Which of 11 crystals of space group C2/m that contain oxygen has a Young's modulus of 164.3 GPa, within 5.0 GPa? To answer this, the Young's modulus is calculated for one candidate at a time with MACE-MPA-0 in MACE 0.3.16.

The table below gives the volume per atom of each candidate, taken from earlier calculations.

| candidate | volume per atom (Å³) |
|---|---|
| Ga4SnO8 | 12.030 |
| Ba2ZrRuO6 | 14.674 |
| AlGa2Ag3O6 | 12.191 |
| MgAs2O6 | 12.952 |
| ZnCd2O3 | 12.452 |
| MgCdSe2O8 | 14.020 |
| NaLa3Au2O6 | 19.834 |
| In3Cu5O4 | 16.736 |
| BaAu2PbO4 | 20.105 |
| HfGa4O8 | 12.171 |
| Mg4ZnO5 | 9.738 |

Earlier results for crystals of space group C2/m that contain oxygen show that those with a larger volume per atom mostly have a lower Young's modulus. This trend, which holds for crystals of space group C2/m that contain oxygen, guides the choice of candidates.

The first candidate is MgCdSe2O8, with a Young's modulus of 74.8 GPa. Too low, so the search moves to a smaller volume per atom. Mg4ZnO5, at 9.738 Å³, yields 245.7 GPa. A linear estimate based on the last two results puts the required volume per atom at about 11.778 Å³. The nearest candidate left is Ga4SnO8, with 12.030 Å³, and the calculation gives 162.1 GPa. Being within the tolerance, this crystal satisfies the search, and no further candidates are examined.